This section searches for the pressure that brings the mean nearest-neighbour distance of La4InSi4Sn (P4/m) to 2.707 Å, within 0.003 Å. All runs use PET-OMAD-S in UPET. For this question, the available settings are 0, 1.5, 3, 4.5 and 6 GPa, and we cannot compute any values in between.

At 0 GPa, our first run yields 2.774 Å. The current value is too high, and pressure usually brings the atoms closer together. The next setting is therefore 3 GPa. It returns 2.737 Å. From a linear estimate based on the last two runs, we expect the target near 5.4 GPa. We run at 6 GPa, the closest available setting, and obtain 2.705 Å. At 6 GPa we obtain 2.705 Å, which matches the target of 2.707 Å within the tolerance, after three runs in total.